The aim is a density of 7.01 g/cm³ for CrFeAs4 (P2/m), within 0.02 g/cm³. The biaxial strain in the (001) plane required is searched for with PBE in VASP 6.6.1. No settings other than -2, -1, 0, +1 and +2 % were considered in the runs.

A first run at 0 % gives 6.91 g/cm³. So far the value is too low. -1 % is tried next, since stretching a crystal usually lowers its density. It gives 7.02 g/cm³. This is within the tolerance, and the search is ended. Interpolation between the runs places exactly 7.01 g/cm³ at about -0.91 %.